For FeCuIr4Se8 (F-43m), a volume per atom of 20.424 Å³ is wanted, with a tolerance of 0.008 Å³. The strain along [001] under uniaxial stress is changed from run to run, and the volume per atom is calculated each time with PBE in the unnamed plane-wave code. Runs are restricted to a fixed set of settings, namely -0.5, 0, +0.5 and +1 %.

To begin with, a calculation is made at 0 %. It gives 20.400 Å³.

The result obtained so far is too low. This can be corrected by using the fact that stretching a crystal usually gives it more volume. On that basis +1 % is chosen, giving 20.478 Å³.

A linear estimate from the last two runs puts the target at about +0.31 %. Since the nearest setting that can be used is +0.5 %, the next run is made there. It gives 20.439 Å³.

Settings 0 % and +0.5 % are neighbours, and their results enclose the target, 20.424 Å³. Neither of them is close enough, so the search ends without a match. The best result, 20.439 Å³, is given by +0.5 %. By linear interpolation, the target would be reached at about +0.31 %.